The biaxial strain in the (001) plane required for a chosen density in Sn2OF2 (C2/m)

The task is to find the biaxial strain in the (001) plane that puts the density of Sn2OF2 (C2/m) at 5.242 g/cm³, with a tolerance of 0.006 g/cm³. We calculate with rev-vdW-DF2, using VASP. The available settings are -1, -0.5, 0, +0.5 and +1 %. There are no runs at any other setting.

At 0 %, the result is 5.183 g/cm³. The value so far is too low. Since stretching a crystal usually lowers its density, the next setting to try is -1 %, on the side that this points to. It gives 5.246 g/cm³. Inside the tolerance. The search finishes after two runs.